**Sifting through crystals that contain aluminium for a given volume per atom**

The search here runs through 14 crystals that contain aluminium, looking for a volume per atom of 31.1 Å³ within 0.7 Å³. Each candidate is calculated in turn with PBEsol, using VASP.

Already on hand for all candidates is the mean atomic mass, given below.

```
candidate    structure  mean atomic mass (u)
Al2GaIn4P7         R3m                    57
LaY5Al2O12          Cm                    41
Ga3AlN4          I-42m                    37
BeAl2SiN4        I-42m                    18
AlCoNiIr          Pmmm                    84
AlGa5In2P8        P3m1                    53
Al3GaB2N6           P1                    21
AlGa4In3Sb8         Cm                   102
InAlSb2         P4/mmm                    96
AlNiAgPt         F-43m                    97
Al2Ga5BiO12         R3                    40
Al4TeS3          Pm-3m                    41
AlGa5Sb4As2         Cm                    84
AlInAsP             Cc                    62
```

A useful pattern holds for crystals that contain aluminium in earlier results: a higher mean atomic mass mostly comes with a larger volume per atom.

To begin, AlInAsP is calculated. Its volume per atom is 24.0 Å³.

Since the value is below the target, AlCoNiIr follows, its mean atomic mass of 84 u being higher. It returns 12.0 Å³.

The result for AlCoNiIr moved away from the target, against the rule of thumb, so mean atomic mass is not all that counts. The search goes on. To bring the value up, a crystal with a higher mean atomic mass is chosen: AlGa4In3Sb8, at 102 u. It gives 30.9 Å³.

That matches the target of 31.1 Å³, so this crystal is the one sought.